## Finding the biaxial strain in the (0001) plane that gives Ta6NbC7 (R-3m) the wanted mean nearest-neighbour distance

The question here is at which biaxial strain in the (0001) plane the mean nearest-neighbour distance of Ta6NbC7 (R-3m) reaches 2.237 Å, within 0.001 Å. We answer it with PET-MAD-S 1.6 calculations in UPET. Only a fixed set of settings is available for runs, namely -1, 0, +1 and +2 %.

The first run, at 0 %, gives 2.229 Å. We know that stretching a crystal usually moves its atoms apart. With the current value too low, that points toward +1 %, which comes out at 2.236 Å. This falls inside the tolerance, so the search is finished.